The goal is a minimum direct gap of 2.418 eV, within 0.080 eV. The candidates are 10 crystals that contain indium. We compute them one by one using WC in Elk 10.4.9. Before these calculations, the crystal structures had been relaxed. The method for that was PBEsol. For each candidate, the mean atomic mass is already known. Here it is:

```
candidate          mean atomic mass (u)
Al2InSb3 (P3m1)                      89
InAlN2 (P4/mmm)                      42
AlInAsP (Pmm2)                       62
ScInN2 (R-3m)                        47
GaInN2 (R-3m)                        53
GaIn2N3 (P-3m1)                      57
AlIn2SbP2 (Imm2)                     73
InAlN2 (P3m1)                        42
YInO3 (P3m1)                         50
InP (zinc blende)                    73
```

For crystals that contain indium, a higher mean atomic mass mostly goes with a smaller minimum direct gap. That is what earlier results show. So it guides which candidate we pick. First up is Al2InSb3, which gives 0.622 eV. That is too low. So we want a crystal whose mean atomic mass is lower. We take GaIn2N3, with a mean atomic mass of 57 u. It gives 0.619 eV. The rule of thumb fails for GaIn2N3. Its result is further from the target. The mean atomic mass is only part of the picture. We fell short. So we pick InAlN2 (P4/mmm), which has a lower mean atomic mass of 42 u. The result is 2.434 eV. That result falls inside the tolerance. The search ends here with this crystal, after three runs.